Identifying a crystal with a specified mean nearest-neighbour distance among crystals that contain titanium

Which of 13 crystals that contain titanium has a mean nearest-neighbour distance of 1.9742 Å, within 0.0300 Å? Candidates are calculated one at a time with PBEsol in GPAW. For all candidates the mean atomic mass is known in advance. The values are:

| candidate | mean atomic mass (u) |
|---|---|
| TiTa2Nb2C5 (R-3m) | 66 |
| ZrTiGe2 (Pmma) | 71 |
| Ti7TaC4 (R3m) | 47 |
| ZrTi5N6 (C2/m) | 35 |
| TiSiP2O (Cc) | 31 |
| Ti8Ge7C (F-43m) | 56 |
| TiVO3 (R3c) | 29 |
| CsTiBr3 (P6_3/mmc) | 84 |
| TiCuPbH6 (F-43m) | 36 |
| HfTi2V2Si3 (Pmmm) | 58 |
| Ti4ZnSnC2 (P-6m2) | 50 |
| Ti2TaPtSi4 (Pmmm) | 73 |
| ZrTiW2C4 (C2/m) | 69 |

Earlier results for crystals that contain titanium show that those with a higher mean atomic mass mostly have a larger mean nearest-neighbour distance. This was used to guide the choice. The first candidate is CsTiBr3, with a mean nearest-neighbour distance of 2.8425 Å. The value is above the target, and ZrTi5N6, with a lower mean atomic mass of 35 u, is tried next. It gives 2.0953 Å. The value exceeds the target. Next is TiVO3, whose mean atomic mass is lower, at 29 u. The result is 1.9668 Å. This crystal is therefore the one that was looked for.